The aim is to find the pressure at which MgTiO3 (R-3c) has a lattice parameter a of 5.1878 Å, to within 0.0030 Å. Runs are made with MACE-MPA-0 in MACE 0.3.16. The calculations are limited to 0, 3, 6 and 12 GPa, and no other settings are possible.

A first calculation at 0 GPa gives 5.2248 Å. Current value: too high. Because pressure usually shortens the lattice parameters, the search moves toward 6 GPa. Result: 5.1872 Å. The result falls within the tolerance. No further runs are needed.